**Mean nearest-neighbour distance among crystals that contain palladium**

The question considered here is which of 8 crystals that contain palladium has a mean nearest-neighbour distance of 2.792 Å, within 0.010 Å. The mean nearest-neighbour distance is calculated for one candidate at a time with r2SCAN in the unnamed code.

Each candidate is listed below with its mean atomic mass, a quantity already known:

```
candidate    structure  mean atomic mass (u)
AgAu2Pd          F-43m                 152.1
AuPdSnSb          P3m1                 136.0
ZrHfPd6         P4/mmm                 113.5
CdPd         CsCl type                 109.4
Ta8Pd           I4/mmm                 172.7
CuAg3Pd2Sn2         Pm                 104.7
Ni3PdSi2Ge2         Pm                  60.5
TaPdSi           P-62m                 105.2
```

The choice follows a trend seen in earlier results for crystals that contain palladium, in which a higher mean atomic mass mostly goes with a larger mean nearest-neighbour distance. For CuAg3Pd2Sn2, the first candidate, the calculation yields 2.775 Å. The value lies below the target. The search therefore turns to TaPdSi, whose mean atomic mass of 105.2 u is higher, and obtains 2.498 Å. The result for TaPdSi moved away from the target, contrary to the rule of thumb. The mean atomic mass is therefore not the only factor, and the search continues. Since the value is too low, Ta8Pd is calculated next, its mean atomic mass (172.7 u) being higher. The result is 2.833 Å. According to a linear estimate, a mean atomic mass of approximately 164.4 u should meet the target. The nearest of the remaining crystals is AgAu2Pd, whose mean atomic mass is 152.1 u, and the calculation gives 2.798 Å. The calculation for AgAu2Pd gives 2.798 Å, which satisfies the target of 2.792 Å. In all, four runs were made.